The density of InCu6Bi (Pmm2) as a function of biaxial strain in the (001) plane

The aim is to find the biaxial strain in the (001) plane that brings the density of InCu6Bi (Pmm2) to 9.759 g/cm³, to within 0.010 g/cm³. Calculations use PET-MAD-S 1.6 in UPET 0.3.1. The available settings are -1.5, 0, +1.5 and +3 %, and runs are limited to these.

First, at 0 %: 9.834 g/cm³. It is known that stretching a crystal usually lowers its density. As the current value is too high, the search moves to +3 % and obtains 9.674 g/cm³. Drawing a straight line through the last two points puts the target near +1.4 %. We run the closest available setting, +1.5 %, and get 9.757 g/cm³. Since this falls within the tolerance, no further run is needed.